## Crystals of space group C2/m: search for a crystal with the required mean nearest-neighbour distance

Among 9 crystals of space group C2/m, a crystal with a mean nearest-neighbour distance of 2.853 Å (tolerance 0.040 Å) was sought. Each candidate was calculated in turn with PET-MAD-S 1.6+D3(BJ) in UPET. For all candidates, the mean atomic mass was available beforehand, as listed below.

```
candidate,mean atomic mass (u)
Sr2ZnTeO6,46.4
YSc2Al2N5,30.3
W2Se3S,106.1
CdHgCl4,75.8
HfSeS,96.5
Bi4Sb2Te9,148.5
Si3GeO8,23.7
BaC2,53.8
GeSn3Se8,88.4
```

Earlier results for crystals of space group C2/m showed that those with a higher mean atomic mass mostly had a larger mean nearest-neighbour distance. This trend was used to choose the next candidate.

BaC2 was calculated first. Its mean nearest-neighbour distance came out at 1.819 Å. The value was below the target. Bi4Sb2Te9 followed, with a higher mean atomic mass of 148.5 u, and yielded 3.048 Å. The value was above the target. W2Se3S followed, with a lower mean atomic mass of 106.1 u, and yielded 2.465 Å. Result: no crystal found. The rule used for the search, together with the results obtained, indicated a mean atomic mass between 106.1 u and 148.5 u. None of the candidates not yet tried lay within those limits. The closest was Bi4Sb2Te9, at 3.048 Å. In total, three runs were made.